The mean nearest-neighbour distance of YSc3Al2N6 (C2) as a function of biaxial strain in the (001) plane

We searched for the biaxial strain in the (001) plane that brings the mean nearest-neighbour distance of YSc3Al2N6 (C2) to 2.146 Å within 0.001 Å, calculating each setting with PBE in the unnamed code. Calculations are available only at -2, -1, 0, +1 and +2 %, so the answer is limited to these settings.

We started at 0 %, which gives 2.139 Å. Given that stretching a crystal usually moves its atoms apart, a value that is too low points toward +1 %, and the run there gave 2.146 Å. With this the target of 2.146 Å is met within the tolerance, and the search is complete.